# Biaxial strain in the (0001) plane required for a target volume per atom in AlInCO (P3m1)

The question is which biaxial strain in the (0001) plane brings the volume per atom of AlInCO (P3m1) to 13.479 Å³, with a tolerance of 0.040 Å³. It is answered with PBEsol calculations in GPAW 26.7.0. The available settings are limited to -2.4, -1.2, 0, +1.2 and +2.4 %.

A first run at -2.4 % yields 13.264 Å³. The next run uses -1.2 % and gives 13.473 Å³. It was chosen because the value so far is too low and stretching a crystal usually gives it more volume. This meets the target within the tolerance. The search ends after two runs.